## Finding a crystal with a chosen density among crystals that contain chromium

For a set of 14 crystals that contain chromium, the task is to find one with a density of 9.1 g/cm³, within 0.2 g/cm³. Candidates are calculated one by one with SCAN in VASP. Below, the table lists the mean atomic mass of each candidate, which is already known.

```
candidate	mean atomic mass (u)
CrIn6O12 (R-3)	49.10
ZrHfCrN3 (I4mm)	60.62
Sr2CrWO6 (P4/mmm)	50.71
CrMo3CN3 (Pm)	49.23
TiCrC (R3m)	37.29
HfTiCrN3 (I4mm)	53.40
Cr3GaN (Pm-3m)	47.94
TaVCr3N5 (Cm)	45.79
TaCr2WP4 (Amm2)	74.08
CrC (rock salt)	32.00
VCr3 (Fm-3m)	51.73
CrO (P4_2/mmc)	34.00
Ta4NbCr3C4 (Pm)	85.06
TaCrN2 (Imm2)	65.24
```

Among crystals that contain chromium, a higher mean atomic mass has mostly come with a higher density in earlier results. The search used this to decide which candidate to try.

The first calculation, for Sr2CrWO6, gives 7.0 g/cm³. The value lies below the target. The next candidate, TaCrN2, has a higher mean atomic mass of 65.24 u and gives 11.5 g/cm³. A straight line through the last two results puts the target at a mean atomic mass of about 57.49 u. Of the remaining candidates, ZrHfCrN3 comes nearest (60.62 u), and it gives 9.1 g/cm³. This crystal meets the target within the tolerance, which ended the search after three runs.